Screening crystals of three elements by effective electron mass

Search across 10 crystals of three elements. Target effective electron mass: 0.606 mₑ ± 0.020 mₑ. Each candidate is run with SCAN in VASP. The crystal structures used here had been relaxed with PBEsol.

Band gap of the candidates, from earlier calculations:

| candidate | band gap (eV) |
|---|---|
| Al2AsP (R3m) | 1.68 |
| Ge3N2O3 (Cmc2_1) | 1.74 |
| Y4GaN5 (R3m) | 1.23 |
| HfGeO4 (P-4m2) | 1.46 |
| NaScO2 (R-3m) | 4.60 |
| ZrGeO4 (P-4m2) | 1.50 |
| ZrSiC2 (R3m) | 1.27 |
| CsKCl2 (Cmcm) | 5.22 |
| Mg2SnO4 (P-3m1) | 2.55 |
| AlGaSe3 (Cm) | 1.04 |

Earlier results for crystals of three elements show that a larger band gap mostly comes with a larger effective electron mass. This guides the choice of candidate.

The first crystal calculated is Y4GaN5, with an effective electron mass of 0.234 mₑ. This lies below the target. A crystal with a larger band gap is tried next: Mg2SnO4, at 2.55 eV. The result is 0.351 mₑ. Result too low. Next candidate NaScO2, band gap 4.60 eV, larger than before. Result 1.122 mₑ. Search closed without a match. From the results so far and the selection rule, the wanted crystal should have a band gap between 2.55 eV and 4.60 eV, but none of the untried candidates falls in that range. Closest result: 0.351 mₑ for Mg2SnO4.